Which of 10 crystals of space group Cm has a transverse speed of sound of 2.763 km/s, within 0.040 km/s? To answer this, we run GFN1-xTB calculations in tblite 0.8.0, one candidate at a time. Earlier calculations give the volume per atom of each candidate, as listed below.

| candidate | volume per atom (Å³) |
|---|---|
| In4AsP3 | 26.92 |
| Be6Te5Se | 20.70 |
| Al2GaAs2P | 22.08 |
| SiGe4Sn5 | 27.98 |
| Si7GeSn4 | 25.29 |
| Al3Ga5As4P4 | 22.46 |
| Al3Ga3As2P4 | 22.12 |
| Al3Ga2InAs5P | 22.82 |
| Ga6SbAs5 | 24.86 |
| AlInP2 | 23.74 |

Earlier results for crystals of space group Cm show that those with a larger volume per atom mostly have a lower transverse speed of sound. I use this to guide the choice.

We start with Al2GaAs2P, whose transverse speed of sound comes out at 2.917 km/s.

With the result above the target, we turn to a larger volume per atom. The candidate Al3Ga5As4P4 has a volume per atom of 22.46 Å³ and gives 2.858 km/s.

Since the last value is too high, the next candidate is Al3Ga2InAs5P, with a larger volume per atom of 22.82 Å³. We obtain 2.420 km/s.

The search toward the target of 2.763 km/s ends without a match. Based on the results and the rule I follow, the volume per atom should lie between 22.46 Å³ and 22.82 Å³, but none of the candidates I have not yet tried falls there. The closest value belongs to Al3Ga5As4P4: 2.858 km/s.